At which biaxial strain in the (001) plane does the in-plane stress of Sr2TiRuO6 (P4/mmm) reach −11.4 GPa, within 1.0 GPa? This is determined by calculations with PET-OMat-S in UPET. No settings other than -3, -1.5, +1.5 and +3 % were considered in the calculations.

The search is started at −1.5 %, where −4.9 GPa is obtained. The next run used −3 %, which gave −10.9 GPa. This setting was chosen on the side indicated by physics, since more stretching needs more tensile stress and the preceding value was too high. This value lies within the tolerance, so the search was concluded after two runs.